## Screening crystals that contain lanthanum for a chosen Debye temperature

The target is a Debye temperature of 307.41 K, within 20.00 K. The candidates are 14 crystals that contain lanthanum. Each run uses PET-OMat-S+D3(BJ) in UPET 0.3.1 on one candidate.

Earlier calculations give the mean nearest-neighbour distance for every candidate. They are listed below.

```
candidate    structure  mean nearest-neighbour distance (Å)
LaAgSe2     P2_12_12_1                               2.7515
LaSc6InN8         C2/m                               2.2204
LaLuO3           P-6m2                               2.2872
LaSc5GaN7           Cm                               2.1534
LaScB2S6           R-3                               1.9946
LaClO           P4/nmm                               2.6243
LaScSe3           Pnma                               2.7175
RbKLa2Se4         C2/m                               3.0983
La2Se2S          P-6m2                               2.8871
LaLu3N4          Pm-3m                               2.4376
La3LuN4          Pm-3m                               2.5756
LaYSe3            Pnma                               2.8290
NaLaMgMoO6       F-43m                               2.0856
KLaBrN             R3m                               2.7722
```

The choice of candidates is guided by earlier results. For crystals that contain lanthanum, those with a larger mean nearest-neighbour distance mostly have a lower Debye temperature. The first run is for LaSc6InN8. It gives 660.02 K. The result is too high. So the search turns to a larger mean nearest-neighbour distance. The choice is La2Se2S, at 2.8871 Å. Its result is 162.80 K. A linear estimate gives about 2.6932 Å for the mean nearest-neighbour distance. Among the remaining crystals, LaScSe3 at 2.7175 Å is nearest. It gives 263.44 K. The straight line through the last two results points to a mean nearest-neighbour distance of about 2.6434 Å. The next candidate is LaClO, at 2.6243 Å. Its value is 314.65 K. The result matches the target of 307.41 K within the tolerance. The search ends with this crystal.